Among 12 films that contain gallium, the search looks for an electron affinity of 3.98 eV, within 0.03 eV. Each candidate is calculated in turn with r2SCAN in VASP. Structural relaxation used a different method, PBE.

The band gap of each candidate, known from earlier calculations:

```
candidate          crystal structure                     film  band gap (eV)
ScGaO3(100)                     C2/m                   12.7 Å            4.0
GaInSbP(11-20)                  P3m1                    8.5 Å            1.2
GaIn5As6(010)                     Cm                   13.0 Å            0.8
Al2Ga3P5(11-20)                  R3m                    7.8 Å            1.6
Al3GaAs3P(11-20)                 R3m                   10.0 Å            1.2
GaIn4As3P2(100)                 Imm2                    6.4 Å            0.7
AlGa2In2P5(11-20)                R3m                    8.0 Å            1.7
Ga5As3P2(11-20)                  R3m                    6.0 Å            0.6
AlGaSbAs(11-20)                  R3m                   10.6 Å            0.8
GaAs(110)                          –  10 Å, As at the surface            1.1
AlGaSbP(11-20)                   R3m                    8.3 Å            1.2
Ga2AsN(11-20)                   P3m1                    5.4 Å            0.7
```

Earlier results for films that contain gallium show that those with a larger band gap mostly have a smaller electron affinity. This guides the choice here.

Calculated first, GaIn4As3P2(100) has an electron affinity of 4.52 eV. That is too high, so a crystal with a larger band gap is next: AlGa2In2P5(11-20), at 1.7 eV. It gives 3.98 eV. The match to 3.98 eV identifies this crystal as the one sought. Two runs were made in all.